At what biaxial strain in the (001) plane does the strain normal to the plane of B3Sb2As (Imm2) come to -0.5 %, within 0.1 %? To answer this, we ran calculations with PBEsol in Quantum ESPRESSO at a sequence of settings. The set of settings we were able to run comprises -1.5, -0.75, +0.75 and +1.5 % and nothing else.

The first run, at +1.5 %, gave -0.9 %. Since a crystal that is stretched in a plane usually gets thinner across it, and the value found so far was too low, the search shifted to +0.75 %, where the result was -0.5 %. This lies within the tolerance, so the search ended here after two runs.